We want to find the biaxial strain in the (010) plane at which TiBr2F2 (Cmmm) attains a strain normal to the plane of -0.174 %, to within 0.050 %. This is done with a series of calculations using PET-OMAD-S+D3(BJ) in UPET. In answering it, we can draw only on calculations at -2, -1, +1 and +2 %, the settings at which runs are possible.

At +2 %, the initial run gives a value of -0.452 %.

The result up to this point is too low. It is known that a crystal that is stretched in a plane usually gets thinner across it, so the setting has to be shifted accordingly, and with +1 % the calculation gives -0.207 %.

This lies within the tolerance of the target, so the search ends here.